This section records a search for the biaxial strain in the (001) plane that brings the mean nearest-neighbour distance of Na4AsBr (I4/mmm) to 3.0175 Å, with a tolerance of 0.0020 Å. All runs use PET-OMAD-S in UPET. Calculations are available only at the following settings: -3, -2, -1 and 0 %.

The first setting tried is 0 %, and the value there is 3.0343 Å. The next run uses −1 % and gives 3.0188 Å. This choice follows from the value so far being too high, since stretching a crystal usually moves its atoms apart. The result agrees with the target of 3.0175 Å within the tolerance, so the search stops here.